Searching crystals of four elements for a wanted value of elastic constant C11

We searched among 11 crystals of four elements for one with an elastic constant C11 of 56.08 GPa, within 10.00 GPa, calculating the elastic constant C11 of one candidate at a time with PBE+D3(BJ) in Quantum ESPRESSO 7.5. Earlier calculations had given the volume per atom for every candidate. These values are collected in the following table.

| candidate | volume per atom (Å³) |
|---|---|
| Sb2TeSeS (R3m) | 26.814 |
| AlBPN (R3m) | 11.364 |
| AlGaSeS (P3m1) | 22.981 |
| Ca2H2BrCl (P4mm) | 17.503 |
| GaInSeS (R3m) | 24.991 |
| BiSbTe2Se (R3m) | 30.547 |
| BiSbI3Cl3 (P3) | 36.012 |
| Sb2Te2ICl (P3m1) | 32.786 |
| InBAsN (P-6m2) | 18.162 |
| Bi2Te2ICl (P3m1) | 34.771 |
| InSbI3Cl3 (P3) | 34.351 |

Among crystals of four elements, earlier results showed that the elastic constant C11 was mostly lower where the volume per atom was larger. The search followed this trend. For the first candidate, BiSbTe2Se, the calculation gave 84.40 GPa. Since the last result was too high, a candidate with a larger volume per atom was taken. For InSbI3Cl3 (34.351 Å³), 30.23 GPa was obtained. From the last two results, a linear estimate gave a volume per atom of about 32.536 Å³. Of those not yet calculated, Sb2Te2ICl was nearest at 32.786 Å³. It gave 52.00 GPa. The result was within the tolerance of the target, which identified this crystal as the one sought.